**Target transverse strain for Th2Co17 (R-3m): search over the strain along [11-20] under uniaxial stress**

This section finds the strain along [11-20] under uniaxial stress that gives Th2Co17 (R-3m) a transverse strain of 0.468 %. The tolerance is 0.100 %. PBEsol calculations in the unnamed plane-wave code are used. Only the settings -3, -1.5, +1.5 and +3 % can be used.

At -3 %, the first run gives 1.046 %. The current result is too high. It is known that a crystal that is stretched in one direction usually shrinks across it. This points to +1.5 %, which gives -0.456 %. A linear estimate from the last two runs puts the target near -1.3 %. We run at -1.5 %, the closest setting, and get 0.495 %. The target is met within the tolerance, and the search is complete.